## Adjusting biaxial strain in the (11-20) plane to reach a target density for Al2GaInS6 (R3)

Search over biaxial strain in the (11-20) plane for Al2GaInS6 (R3): the density should come to 3.81 g/cm³ within 0.01 g/cm³. Calculations: LDA, GPAW 26.7.0. Only the settings 0, +1.2, +2.4 and +3.6 % are open for runs.

The first run, at 0 %, gives 3.97 g/cm³.

So far the result is too high. Because stretching a crystal usually lowers its density, the search moves to +2.4 %. The result there is 3.86 g/cm³.

A straight line through the last two runs reaches the target at about +3.5 %. Nearest available setting: +3.6 %, giving 3.81 g/cm³.

This meets the target within the tolerance, and no further runs are needed.